The target is a density of 3.310 g/cm³ ± 0.010 g/cm³ for SiC (R3m). The biaxial strain in the (0001) plane is varied and each setting is evaluated with PBEsol in VASP. Calculations are available only at the following settings: -2, -1, 0, +1 and +2 %.

Starting at +1 %, the calculation returns 3.159 g/cm³. It is known that stretching a crystal usually lowers its density. As the value so far is too low, the search moves to −1 %, which gives 3.274 g/cm³. From a straight line through the last two runs, the target lies at about −1.6 %. The run at −2 %, the closest available setting, gives 3.334 g/cm³. No setting meets the tolerance. The target of 3.310 g/cm³ lies between the results for −2 % and −1 %, which are neighbouring settings, but neither result is close enough. The closest is −2 %, at 3.334 g/cm³. Linear interpolation between the two places the target at about −1.6 %.